The density of KCr3O8 (C2/m) depends on the strain along [001] under uniaxial stress, and the task is to find the setting at which it equals 3.00 g/cm³ within 0.01 g/cm³. All calculations use PBEsol in VASP 6.6.1. Runs can be carried out only at -2, -1, 0, +1 and +2 %, so the answer has to be found among these settings.

The first calculation, at +2 %, gives 2.98 g/cm³. So far the value is too low. Since stretching a crystal usually lowers its density, the next setting should lie on the side that corrects this, and 0 % was chosen. It gave 3.03 g/cm³.

Drawing a straight line through the last two runs places the target near +1.2 %. The closest setting that can be used is +1 %, and there the result is 3.00 g/cm³. The value now agrees with the target of 3.00 g/cm³ within the tolerance, and the search is complete after three runs.